To determine which of 12 crystals of space group P3m1 has a maximum atomic spin moment of 0.783 μB (tolerance 0.040 μB), successive PBE+D3(BJ) calculations were performed in GPAW 26.7.0, one candidate at a time. Earlier calculations provide the volume per atom of each candidate. These are collected in the following table.

| candidate | volume per atom (Å³) |
|---|---|
| VSbS4 | 19.89 |
| VMo2Se3S3 | 18.08 |
| Hf3V2Te2Se8 | 22.83 |
| TaVSe2S2 | 19.09 |
| PtReSeS3 | 18.10 |
| VW3Se2S6 | 17.74 |
| Ta2Re2SeS7 | 18.14 |
| Re2W2Se3S5 | 18.24 |
| ReW3Se2S6 | 17.80 |
| V2Re2TeS7 | 17.18 |
| Nb3VTe4Se4 | 22.27 |
| NbReMo2S8 | 17.45 |

Earlier data for crystals of space group P3m1 suggest that the volume per atom and the maximum atomic spin moment vary together: where the volume per atom is larger, the maximum atomic spin moment is mostly larger as well. The choice of candidates followed this pattern.

The initial candidate was VMo2Se3S3, whose maximum atomic spin moment came out at 0.673 μB. Since the value was too low, Re2W2Se3S5 was calculated next, its volume per atom of 18.24 Å³ being larger. The result was 0.372 μB. Contrary to the rule of thumb, the value for Re2W2Se3S5 lies further from the target, so the volume per atom is not all that matters. The search was continued. With the result below the target, the search moved to TaVSe2S2, whose volume per atom is larger at 19.09 Å³, and obtained 0.800 μB. TaVSe2S2, at 0.800 μB, fulfils the criterion, and the search concluded after three runs.